The task is to find out at which biaxial strain in the (0001) plane the Fermi velocity of WN (WC type) equals 7.491 ×10⁵ m/s, within 0.020 ×10⁵ m/s, using calculations with r2SCAN in Quantum ESPRESSO. The crystal structures themselves come from an earlier relaxation with PBEsol, a separate method. Only the settings -1.6, -0.8, 0, +0.8 and +1.6 % can be used for the runs, so we have to pick from this list.

For a start, we try 0 %, which gives 7.199 ×10⁵ m/s. The result is too low, but a single run does not show which way to move. A second run at -1.6 % gives 7.489 ×10⁵ m/s. That is close enough to the target of 7.491 ×10⁵ m/s, so the search stops here after two runs.